## Finding the right biaxial strain in the (11-20) plane for a chosen mean nearest-neighbour distance in SiGe6Sn5 (P3m1)

At which biaxial strain in the (11-20) plane does the mean nearest-neighbour distance of SiGe6Sn5 (P3m1) reach 2.591 Å, to within 0.002 Å? Calculations with PET-OMat-S in UPET can answer that. The calculations can only be run at a fixed set of settings: 0, +1, +2 and +3 %.

Starting at +3 %, the calculation gives 2.631 Å. It is well established that stretching a crystal usually moves its atoms apart. Given that the current value is too high, +1 % is the natural next choice, and it yields 2.604 Å.

A straight line through the last two runs reaches the target at about 0.0 %. The nearest available setting is 0 %, which gives 2.591 Å. That is within the tolerance, so the search ends after three runs.